The task is to find the biaxial strain in the (111) plane that gives SrTe (rock salt) a band gap of 2.97 eV within 0.01 eV. Each run is a PBE0 calculation in VASP. All geometries come from an earlier relaxation with PBEsol. Only -3.6, -2.4, -1.2 and 0 % are available as settings for the runs.

At 0 %, the first calculation gives 3.05 eV. The opening run was at the limit of the settings and gave too high a value. All other settings are therefore on the same side, and -1.2 % came next. It returned 2.97 eV. That is within the tolerance, so the search stops here.